The question was which of 10 crystals that contain lithium has a band gap of 1.26 eV, within 0.10 eV. The band gap had to be calculated with PBEsol in SIESTA 5.4.2 for one candidate at a time. The table below lists the mean nearest-neighbour distance of each candidate, as known from earlier calculations.

```
candidate,structure,mean nearest-neighbour distance (Å)
LiCu5,P6/mmm,2.4638
Li4Zn4SbP3,P-43m,2.5118
KLi4Ag3S4,P-43m,2.5840
CsLiS,P4/nmm,2.8369
LiGaSe2,P-4m2,2.4575
Li2TlPb,Heusler,3.0075
Li2InSn,Heusler,2.9201
LiGaTe2,P-4m2,2.6680
Li4AlIn2As,C2/m,2.6958
Li4H3ClO3,P2_1/m,1.4614
```

In earlier results for crystals that contain lithium, the mean nearest-neighbour distances and band gaps mostly move in opposite directions, a larger mean nearest-neighbour distance going with a smaller band gap. I used this when choosing among the candidates.

I began with LiCu5, whose band gap came out as 0.00 eV. This value is too low. A smaller mean nearest-neighbour distance was called for, so I chose LiGaSe2, at 2.4575 Å, which gave 1.32 eV. This is the crystal sought. The search took two runs in total.